The aim is to find which of 16 crystals that contain strontium has a volume per atom of 36.15 Å³, within 0.70 Å³. The volume per atom is calculated for one candidate at a time with optB88-vdW in SIESTA 5.4.2. The mean atomic mass is already known for every candidate and is listed below.

| candidate | mean atomic mass (u) |
|---|---|
| BaSrNbBiO6 (I-4) | 62.28 |
| NaSrAs (half-Heusler) | 61.84 |
| Sr2NCl (R-3m) | 56.17 |
| SrZrAl2O6 (R32) | 32.88 |
| SrCl2 (fluorite) | 52.84 |
| SrCo2Ge2 (I4/mmm) | 70.15 |
| SrCaF4 (R-3m) | 33.95 |
| BaSrF4 (R-3m) | 50.16 |
| Sr2TiNbO6 (P4/mmm) | 41.20 |
| NaSrP (half-Heusler) | 47.19 |
| SrTi2PbO6 (P4/mmm) | 48.65 |
| NaSrSb (half-Heusler) | 77.46 |
| SrSn2PbO6 (P4/mmm) | 62.82 |
| SrWO4 (I4_1/a) | 55.91 |
| Sr2NbSnO6 (P4/mmm) | 48.29 |
| SrPbF4 (R-3m) | 61.80 |

Among crystals that contain strontium, a higher mean atomic mass has mostly gone with a larger volume per atom in earlier results. The choice of candidates follows this trend. The first candidate is NaSrP, with a volume per atom of 28.88 Å³. Below target. Next is Sr2NCl, chosen for its higher mean atomic mass (56.17 u), with the result 23.02 Å³. For Sr2NCl, the result departs from the rule of thumb and moves away from the target. Factors besides mean atomic mass play a role here. The search proceeds. To bring the value up, NaSrSb is calculated next, with a higher mean atomic mass of 77.46 u. It yields 36.54 Å³. The result matches the target of 36.15 Å³ within the tolerance, so this crystal is the one sought.